## Search over pressure for a given density of BaO (rock salt)

For BaO (rock salt), the pressure is varied until the density is within 0.02 g/cm³ of 6.23 g/cm³. The runs use rigid-ion Morse in LAMMPS. Results can be obtained for 0, 1, 2 and 4 GPa, and for no setting in between or beyond.

The initial run is at 0 GPa. It gives 6.12 g/cm³. The value so far is too low. Since pressure raises the density, the next setting is 2 GPa, which gives 6.32 g/cm³. From a straight line through the two latest points, the target lies at about 1.1 GPa. At 1 GPa, the nearest setting, the result is 6.22 g/cm³. This run is within the tolerance. No further settings are tried.

The table below lists all runs described above in the order they were performed.

```
pressure (GPa)  density (g/cm³)
0                          6.12
2                          6.32
1                          6.22
```